Calculations with PBE in CP2K 2026.2 determine the formation energy of 13 crystals that contain potassium, one at a time, until one comes to −0.360 eV/atom, within 0.090 eV/atom. The following values of mean nearest-neighbour distance come from earlier calculations on the candidates.

```
candidate  structure  mean nearest-neighbour distance (Å)
K2AuBi          Cmcm                               3.1663
KNbO3            R3m                               2.0732
KNaLi2Se2       P4mm                               2.8181
KBiS2           R-3m                               2.9714
KHf2BiO6       Fm-3m                               2.2259
K2Sn2O3         R-3m                               2.3684
KS3Br            R3m                               2.5437
K4PdPtF12       R-3m                               2.1897
KLaZr2O6        Amm2                               2.1991
K6SbPTe8        Amm2                               2.9707
RbKLa2Te4       C2/m                               3.3575
KYPt2As2        Pmm2                               2.7001
KLi6BiO6        R-3m                               2.0707
```

Earlier results for crystals that contain potassium show that those with a larger mean nearest-neighbour distance mostly have a higher formation energy. This trend guided the choice of candidates.

1. First, KNbO3 is calculated: −2.511 eV/atom.
2. The result falls short of the target. K2AuBi, whose mean nearest-neighbour distance is larger at 3.1663 Å, follows and gives −0.421 eV/atom.

K2AuBi meets the target with −0.421 eV/atom, after two runs.